The search covers 12 crystals of space group R3. The goal is a degree of spin polarisation near the Fermi level within 2 % of 37 %, computed with PBEsol in GPAW for one candidate after another. Earlier calculations give the mean nearest-neighbour distance of each candidate:

```
candidate,mean nearest-neighbour distance (Å)
ScRuBi2O6,2.10
NiCu2WO6,1.93
MnCo3Ge3Pb,2.39
ScFe2BiO6,1.99
Fe2BiAsO6,1.92
MnCo3Sn3Pb,2.59
NbCr2AlSe6,2.49
Fe3SO6,1.76
MnCo3Si3Pb,2.32
Fe3RuPb4,2.63
Fe3RuSn4,2.60
NbCr2AlS6,2.37
```

Among crystals of space group R3, a larger mean nearest-neighbour distance has mostly gone with a lower degree of spin polarisation near the Fermi level in earlier results, and the search uses this.

1. The search starts with Fe3RuSn4, which yields 68 %.
2. The last result is above the target, so Fe3RuPb4 follows, whose mean nearest-neighbour distance of 2.63 Å is larger. It yields 37 %.

The result meets the target, so this crystal ends the search.